**Finding the biaxial strain in the (0001) plane that gives Al3InAs2P2 (R3m) a wanted band gap**

Using PBEsol in VASP, the band gap of Al3InAs2P2 (R3m) is calculated at several values of the biaxial strain in the (0001) plane until it comes to 1.13 eV, within 0.01 eV. Only the following settings can be run: -2.25, -1.5, -0.75 and 0 %.

We start at 0 % and obtain 1.27 eV. Next run: −0.75 %, which gives 1.21 eV. It was chosen because the first run used a setting at one end of the range and gave too high a value, so all remaining candidates lie on one side. The linear estimate from the last two runs is about −1.75 %. The nearest setting that can be used is −1.5 %. It gives 1.13 eV. That is close enough to the target 1.13 eV, and the search ends after three runs.